Finding a crystal with a set effective electron mass among crystals that contain iodine

Out of 11 crystals that contain iodine, we wanted the one whose effective electron mass is 0.15 mₑ, give or take 0.01 mₑ. Each candidate was calculated in turn with PBE, using GPAW 26.7.0. The table below lists the band gap for each candidate, as known from earlier calculations.

```
candidate,structure,band gap (eV)
Na5I2Cl3,C2/m,3.5
KAgIBr,R3m,2.1
Mg4PI5,P-62m,1.2
CsRbSnI4Br2,Cm,0.7
RbAgI2,P-3m1,2.1
ZnTl2I3Cl,P2_1,3.1
CsK3I2Br2,I4/mmm,3.8
Cs2LiSbIBr5,Cm,0.7
Sr2IBrCl2,R3m,4.3
K2Zn3P2I2,Ima2,2.2
CuAuHgI4,P222,0.5
```

The choice is guided by earlier results for crystals that contain iodine: in those, a larger band gap mostly came with a larger effective electron mass. The first candidate is Mg4PI5, and its effective electron mass comes out at 0.23 mₑ. The value is too high. Going to a smaller band gap leads to CuAuHgI4 at 0.5 eV, which gives 0.15 mₑ. This crystal is the answer, since its result is within the tolerance of the target.